Target: a formation energy of -2.135 eV/atom, within 0.080 eV/atom. Candidates: 12 crystals that contain tungsten. Method: PBEsol in GPAW, one calculation per candidate.

The table below shows each candidate's mean nearest-neighbour distance, as found in earlier calculations.

| candidate | mean nearest-neighbour distance (Å) |
|---|---|
| WC3O8 (C2) | 1.43 |
| WS2 (rutile) | 2.35 |
| VWSi3Ge (Cm) | 2.58 |
| WO3 (P6/mmm) | 1.90 |
| CuRuW2 (I4/mmm) | 2.68 |
| WSiO5 (Pm) | 1.74 |
| HfVWC3 (P3m1) | 2.16 |
| Sr2MgWO6 (I4/m) | 2.07 |
| TaPt2WTe8 (P2/m) | 2.70 |
| Ti2WSi6 (C222) | 2.53 |
| ZnCdW2O8 (P2) | 1.88 |
| Ta2NbW3C5 (P1) | 2.12 |

The choice is guided by a trend seen earlier for crystals that contain tungsten: those with a larger mean nearest-neighbour distance tend to have a higher formation energy.

The search opens with CuRuW2, and the result is 0.242 eV/atom. The result is above the target. Moving to a smaller mean nearest-neighbour distance, we try ZnCdW2O8 (1.88 Å), which gives -1.932 eV/atom. Joining the last two results with a straight line suggests a mean nearest-neighbour distance near 1.81 Å. Among those left, WSiO5 is nearest with 1.74 Å. It comes out at -2.195 eV/atom. That is a match, which ends the search after three runs.